We want to find the strain along [001] under uniaxial stress at which Ga2Au (antifluorite) has a volume per atom of 18.87 Å³, give or take 0.01 Å³. To get there we run r2SCAN calculations in the unnamed plane-wave code. Keep in mind that runs are possible only at -1.5, 0, +1.5 and +3 %, and at no other setting.

The first run is at 0 %, and it gives 18.93 Å³. Here the physics tells us where to go: stretching a crystal usually gives it more volume. Our value is too high, so we step to −1.5 % and get 18.87 Å³. That is within the tolerance, and the search stops after two runs.